Calculations with PBE+D3 in Quantum ESPRESSO 7.5 are used to find, among 17 crystals of three elements, one with a band gap of 2.561 eV within 0.100 eV. Each calculation treats a single candidate. The mean nearest-neighbour distance of each candidate is known from earlier calculations and is listed in the following table.

| candidate | mean nearest-neighbour distance (Å) |
|---|---|
| CdCuSb (half-Heusler) | 2.7226 |
| Na2AuP (Cmcm) | 2.6474 |
| Zn2SbI (P3m1) | 2.6403 |
| MgZnO2 (P4/mmm) | 2.1271 |
| CdSnO2 (P4mm) | 2.2220 |
| Al2GaN3 (P3m1) | 1.9041 |
| MgZnO2 (R-3m) | 2.1178 |
| SrCuSb (half-Heusler) | 2.9059 |
| ZnCdO2 (P4/mmm) | 2.2778 |
| ZnCO3 (R-3c) | 1.4610 |
| GaAlN2 (P3m1) | 1.9121 |
| Zn2SeS (P3m1) | 2.3589 |
| GaIn2P3 (Imm2) | 2.4350 |
| Zn5CdTe6 (P3m1) | 2.6605 |
| Zn3CdSe4 (P-43m) | 2.4820 |
| Ca3PCl3 (Pm-3m) | 2.8293 |
| ZnPbTe2 (P-4m2) | 2.7953 |

For crystals of three elements, previous calculations indicate that the band gap is mostly smaller where the mean nearest-neighbour distance is larger. The candidates are selected on this basis.

The first calculation, for Na2AuP, yields a band gap of 0.305 eV. Being below the target, the result points to a crystal with a smaller mean nearest-neighbour distance. For Al2GaN3, with 1.9041 Å, the calculation gives 2.948 eV. By a linear estimate, the target corresponds to a mean nearest-neighbour distance of about 2.0129 Å. The candidate nearest to this, GaAlN2 at 1.9121 Å, yields 2.823 eV. Being above the target, the result points to a crystal with a larger mean nearest-neighbour distance. For MgZnO2 (R-3m), with 2.1178 Å, the calculation gives 2.597 eV. The crystal thus meets the target of 2.561 eV, and no further candidate is examined.